Which of the 9 crystals of space group I-42m has a maximum zone-centre phonon frequency without LO shift of 556 cm⁻¹, within 20 cm⁻¹? To answer this, candidates were calculated one after another with PBEsol in VASP.

For reference, the previously calculated mean nearest-neighbour distance of each candidate is given in the table.

| candidate | mean nearest-neighbour distance (Å) |
|---|---|
| Be2InCuS4 | 2.19 |
| HfCu2HgS4 | 2.33 |
| AlGa2InAs4 | 2.48 |
| SrTi2PbO6 | 2.10 |
| LaYAl2O6 | 1.99 |
| Cu2HgGeTe4 | 2.59 |
| YTiAl2O6 | 1.93 |
| Ga3SbP4 | 2.39 |
| Al4Sb3As | 2.55 |

Earlier data for crystals of space group I-42m suggest that the mean nearest-neighbour distance and the maximum zone-centre phonon frequency without LO shift vary in opposite directions: where the mean nearest-neighbour distance is larger, the maximum zone-centre phonon frequency without LO shift is mostly lower. The choice of candidates followed this pattern.

For the first candidate, AlGa2InAs4, the calculation gave 362 cm⁻¹. With the result below the target, the search moved to HfCu2HgS4, whose mean nearest-neighbour distance is smaller at 2.33 Å, and obtained 371 cm⁻¹. To raise the value, a candidate with a smaller mean nearest-neighbour distance was selected. SrTi2PbO6, with 2.10 Å, gave 804 cm⁻¹. Joining the last two results by a straight line gives a mean nearest-neighbour distance of approximately 2.23 Å for the target. The candidate nearest to this, Be2InCuS4 (2.19 Å), returned 549 cm⁻¹. This crystal thus satisfies the target of 556 cm⁻¹ and concludes the search.